## Finding the pressure that gives CdPbS2 (P3m1) the wanted lattice parameter c

At which pressure does the lattice parameter c of CdPbS2 (P3m1) come to 7.6736 Å, within 0.0030 Å? Calculations with PBEsol in Quantum ESPRESSO 7.5 answer this. Only the settings 0, 1, 2, 3 and 4 GPa can be used for the calculations.

The first run, at 0 GPa, gives 7.7394 Å.

The value so far is too high. Since pressure usually shortens the lattice parameters, the next run moves to 1 GPa, which gives 7.7033 Å.

From the last two runs, a linear estimate places the target near 1.8 GPa. The run at 2 GPa, the nearest available setting, gives 7.6827 Å.

That step was in the right direction but too short. We go further, to 3 GPa, which gives 7.6674 Å.

Since 2 GPa and 3 GPa are adjacent settings and their results enclose 7.6736 Å without meeting the tolerance, no setting satisfies the search. The nearest result, 7.6674 Å, belongs to 3 GPa. Linear interpolation between the two results suggests about 2.6 GPa for 7.6736 Å.

All of the runs described above appear in the table below, listed in order of execution.

| pressure (GPa) | c (Å) |
|---|---|
| 0 | 7.7394 |
| 1 | 7.7033 |
| 2 | 7.6827 |
| 3 | 7.6674 |